For AgBr (rock salt) I look for the pressure at which the volume per atom comes to 21.9 Å³, within 0.1 Å³, using PBEsol calculations in SIESTA 5.4.2. Keep in mind that the only settings I am able to compute are 0, 1.5, 3 and 6 GPa.

At 0 GPa I obtain 23.0 Å³. I have a value that is too high. Because pressure lowers the volume per atom, the next setting to try is 1.5 GPa, and it yields 22.4 Å³. From a straight line through the two latest points I estimate about 2.7 GPa. So I run at 3 GPa, the nearest setting available, and find 21.9 Å³. That is within the tolerance, so I stop here.

The table below lists all the runs I have just described, in the order in which I made them.

\begin{tabular}{lr}
\hline
pressure (GPa) & volume per atom (Å³) \\
\hline
0 & 23.0 \\
1.5 & 22.4 \\
3 & 21.9 \\
\hline
\end{tabular}